Calculations with PET-OMat-S, performed in UPET, are used to determine the share of Sb replaced by Bi at which the mean nearest-neighbour distance of Sb (bcc) equals 3.33 Å to within 0.01 Å. Within this study, a crystal can be evaluated at 0, 25, 50 and 75 % only.

The search begins at 75 %, where the result is 3.42 Å. The first run used the extreme setting, and the value it gave is too high. Only settings on one side of the range remain, so 50 % is tried next. It gives 3.38 Å.

The last two results, joined by a straight line, point to about 19 %. Calculation at the nearest available setting, 25 %, returns 3.33 Å. The target of 3.33 Å is thereby met within the tolerance, and the search stops here.